# Target electron affinity among films with (11-20) faces

Target: electron affinity of 1.8 eV (tolerance 0.1 eV). Candidates: 10 films with (11-20) faces. Method: PBEsol, Quantum ESPRESSO 7.5, one candidate per run. Values of the band gap, known from earlier calculations, are:

```
candidate	crystal structure	film	band gap (eV)
MgCd2S3(11-20)	P3m1	6.1 Å	2.1
Y3Si2I(11-20)	P-3m1	4.1 Å	0.4
Hg5Se2S3(11-20)	R3m	4.2 Å	1.3
MgCdSe2(11-20)	R3m	4.3 Å	2.4
CaScTlN2(11-20)	R3m	5.1 Å	1.2
Ga4InP5(11-20)	R3m	5.9 Å	0.4
Li4NCl(11-20)	R-3m	7.2 Å	1.5
Cd5Te4S(11-20)	R3m	9.0 Å	1.4
Al2AsP(11-20)	R3m	5.9 Å	0.3
BaCa2S3(11-20)	P-3m1	4.1 Å	2.9
```

The choice of the next candidate follows a trend seen in earlier results for films with (11-20) faces: a larger band gap mostly comes with a smaller electron affinity. Candidate 1: Li4NCl(11-20), result 2.0 eV. Above target. A candidate with a larger band gap is taken: MgCd2S3(11-20), band gap = 2.1 eV, giving 3.8 eV. With MgCd2S3(11-20), the search moved away from the target, showing that band gap is not all that counts. Since the value is above the target, BaCa2S3(11-20) is chosen for its larger band gap (2.9 eV). Result: 1.8 eV. The result matches 1.8 eV, so this crystal is the one sought. The search ends after three runs.